Calculations with r2SCAN in VASP 6.6.1 were used to establish the biaxial strain in the (100) plane at which LaLuO3 (Pnma) attained a band gap of 4.602 eV, with a tolerance of 0.007 eV. The grid of settings comprised -3.6, -2.4, -1.2 and 0 % only.

A first calculation was made at 0 % and gave 4.728 eV. The starting run was made at the end of the available range, and its value was too high. Only settings on one side were left, and -2.4 % was tried next. It gave 4.659 eV. From the last two points, a linear estimate put the target at roughly -4.4 %. The closest setting, -3.6 %, was used next and gave 4.597 eV. This was within the tolerance, and the search ended.